**Search for a target Debye temperature among crystals that contain mercury**

Among 10 crystals that contain mercury, one with a Debye temperature of 187.0 K, to within 2.0 K, is sought. Each candidate is calculated in turn with PBEsol in the unnamed code.

The following values of mean nearest-neighbour distance come from earlier calculations on the candidates.

```
candidate    structure  mean nearest-neighbour distance (Å)
Zn3HgTe2Se2       P3m1                               2.5368
CdHg2S3           Imm2                               2.5297
Zn3Hg2Se5         Imm2                               2.4820
CdHgSeS           Pmm2                               2.5626
Zn3HgSe4            Cm                               2.4656
Mg2ZnHgS4        I-42m                               2.3819
ZnCdHgSe3         P3m1                               2.5424
MgHg3S4           P3m1                               2.5095
Zn2CdHgSe4         R3m                               2.5075
Zn5HgTe5S         P3m1                               2.5701
```

For crystals that contain mercury, earlier results link the mean nearest-neighbour distance to the Debye temperature: where the mean nearest-neighbour distance is larger, the Debye temperature is mostly lower. The choice of candidates follows this. First, CdHg2S3 is calculated: 178.6 K. Too low, so the search moves to a smaller mean nearest-neighbour distance. MgHg3S4, with 2.5095 Å, gives 182.6 K. The last two results, joined by a straight line, point to a mean nearest-neighbour distance of about 2.4873 Å. Zn3Hg2Se5, at 2.4820 Å, is the closest left and gives 207.9 K. A straight line through the last two points suggests a mean nearest-neighbour distance of about 2.5047 Å, so Zn2CdHgSe4, with 2.5075 Å, is next. It gives 201.1 K. The results so far and the rule guiding the search place the wanted crystal at a mean nearest-neighbour distance between 2.5075 Å and 2.5095 Å. No untried candidate falls in this range. The closest result was that of MgHg3S4, at 182.6 K.